## Matching a set longitudinal speed of sound within a group of crystals of two elements

Calculations with PET-MAD-S 1.6+D3(BJ) in UPET search 11 crystals of two elements for a longitudinal speed of sound of 3.0 km/s, within 0.4 km/s. One candidate is calculated at a time. The mean atomic mass of each candidate is already known. It is listed below.

| candidate | structure | mean atomic mass (u) |
|---|---|---|
| BN | wurtzite | 12.4 |
| SiSe2 | I-42d | 62.0 |
| CdTe | P6_222 | 120.0 |
| MgS | rock salt | 28.2 |
| RuAs2 | Pnnm | 83.6 |
| TaN | I4_1md | 97.5 |
| GeC | wurtzite | 42.3 |
| Mg2Si | antifluorite | 25.6 |
| Si3N4 | Fd-3m | 20.0 |
| GaN | wurtzite | 41.9 |
| Ge3N4 | Fd-3m | 39.1 |

Among crystals of two elements, a higher mean atomic mass mostly goes with a lower longitudinal speed of sound, according to earlier results. The search made use of this.

First, GaN is tried. It gives a longitudinal speed of sound of 7.4 km/s. The value is too high. The search moves to a higher mean atomic mass. RuAs2, with 83.6 u, gives 6.0 km/s. This lies above the target. A higher mean atomic mass is needed. CdTe has 120.0 u and gives 3.2 km/s. This crystal is the one sought. The search needed three runs in total.